Ga2In6Te3Se5 (Pm): adjusting share of In replaced by Al to reach a required density

We seek the share of In replaced by Al for which the calculated density of Ga2In6Te3Se5 (Pm) equals 4.620 g/cm³ within 0.060 g/cm³. All runs use MACE-MPA-0+D3(BJ) in MACE 0.3.16. Runs can be carried out at 0, 16.7, 66.7, 83.3 and 100 %, and at no other setting.

The first run, at 100 %, gives 4.213 g/cm³. An extreme setting was used first, and the value it produced is below the target. Because no setting lies further out, the search proceeds inward to 66.7 %, which gives 4.655 g/cm³. This meets the target of 4.620 g/cm³ within the tolerance. The search is complete.